Finding the biaxial strain in the (100) plane that gives KLaTi2O6 (P4/mmm) a target mean nearest-neighbour distance

We want the biaxial strain in the (100) plane at which KLaTi2O6 (P4/mmm) has a mean nearest-neighbour distance of 2.0564 Å, give or take 0.0030 Å. The runs below use LDA in VASP 6.6.1. You can't pick an arbitrary value here. Runs are possible only at -3, -1.5, 0, +1.5 and +3 %.

The run at 0 % is the starting point, and it yields 2.0738 Å. At this point the result is too high. The physics helps here: stretching a crystal usually moves its atoms apart. So −3 % is the sensible next step, and it returns 2.0392 Å.

Drawing a straight line through the last two points puts the target near −1.5 %. The closest setting I can use is −1.5 %, and it gives 2.0564 Å. That meets the target within the tolerance, and the search ends here.